Our question concerns GaInSbAs (Pmm2): for which biaxial strain in the (010) plane is its density equal to 5.590 g/cm³, within a tolerance of 0.010 g/cm³? We answer it by calculation, using CP2K with LDA. The calculations can be carried out only at the following settings: -1.5, -0.75, 0, +0.75 and +1.5 %.

The first run, at 0 %, gives 5.709 g/cm³.

Our result is too high, and we use what is known to decide the next step. As stretching a crystal usually lowers its density, the appropriate setting is +0.75 %. With it we obtain 5.650 g/cm³.

Assuming a straight line through the two most recent points, we expect the target at about +1.51 %. The run at +1.5 %, the nearest available setting, gives 5.593 g/cm³.

Since this value is close enough to the target of 5.590 g/cm³, the search is complete. It took three runs.